### Finding the biaxial strain in the (0001) plane that gives Ba3Nb2ZnO9 (P-3m1) a target minimum direct gap

Using B3LYP in the unnamed code, we looked for the biaxial strain in the (0001) plane at which the minimum direct gap of Ba3Nb2ZnO9 (P-3m1) equals 4.776 eV to within 0.020 eV. The crystal structures used here had been relaxed beforehand with PBE. The settings open to us are -2.4, -1.2, 0, +1.2 and +2.4 %, and no runs are possible in between.

Starting from 0 %, the result is 4.867 eV. That is above the target. To see which way the value moves, we also ran at +2.4 % and obtained 4.680 eV. Drawing a straight line through the last two results puts the target near +1.2 %, so we run at +1.2 %, the closest setting available, and get 4.774 eV. With that, the result sits within the tolerance of the target, and the search closes after three runs.